We look for the pressure that brings the density of SiGePb2C4 (P3m1) to 8.5 g/cm³, to within 0.1 g/cm³, calculating with PBE in VASP. Only the settings 0, 5, 10 and 15 GPa were available for the calculations.

The first run, at 0 GPa, gives 7.9 g/cm³. The value so far is too low. Since pressure raises the density, the next setting should lie on the side that corrects this, so we try 5 GPa, which gives 8.2 g/cm³. From the last two runs, a linear estimate gives about 10.0 GPa. We take the nearest available setting, 10 GPa, and obtain 8.4 g/cm³. That is close enough to the target of 8.5 g/cm³, and the search stops after three runs.